### Finding the biaxial strain in the (0001) plane that gives Si2Ge3C (P3m1) a chosen density

Calculations with AM05 in VASP 6.6.1 are used to find the biaxial strain in the (0001) plane at which the density of Si2Ge3C (P3m1) comes to 4.408 g/cm³, within 0.005 g/cm³. The available runs cover -1.5, -1, -0.5 and 0 % and nothing in between.

The search opens at 0 %, where the result is 4.304 g/cm³. The value so far is too low. Since stretching a crystal usually lowers its density, the next setting to try is -1 %, which gives 4.372 g/cm³. A linear estimate based on the last two runs lands at about -1.53 %, so the next run uses -1.5 %, the nearest available setting. It gives 4.405 g/cm³. This result falls inside the tolerance, and the search stops here.